For 9 crystals that contain antimony, the question is which one has a minimum direct gap of 0.6 eV, give or take 0.1 eV. The minimum direct gap of each candidate is calculated in turn with HSE03 in the unnamed plane-wave code. Before these calculations, the crystal structures had been relaxed with PBE+D3(BJ). Known values of mean atomic mass for all candidates are listed here.

| candidate | structure | mean atomic mass (u) |
|---|---|---|
| InSb3Te2Se3S | Cm | 100.4 |
| TaSbC2 | R3m | 81.7 |
| Sb2Br3Cl3 | Pm | 73.7 |
| Bi3SbTe3Se3 | R3m | 136.8 |
| VSbC2 | R3m | 49.2 |
| BiSbTe3 | R3m | 142.7 |
| Bi3SbTe3Se3 | Pm | 136.8 |
| Sc3SbTe3Se3 | Pm | 87.6 |
| BiSb3Te2Se3S | Cm | 109.8 |

Guided by earlier results for crystals that contain antimony, the search assumes that a higher mean atomic mass mostly means a smaller minimum direct gap.

1. The first candidate is BiSbTe3, and its minimum direct gap comes out as 0.3 eV.
2. The result falls short of the target. Moving to a lower mean atomic mass, the next candidate is Bi3SbTe3Se3 (Pm) (136.8 u), which gives 0.6 eV.

Here the search is complete. This is the crystal that matches 0.6 eV.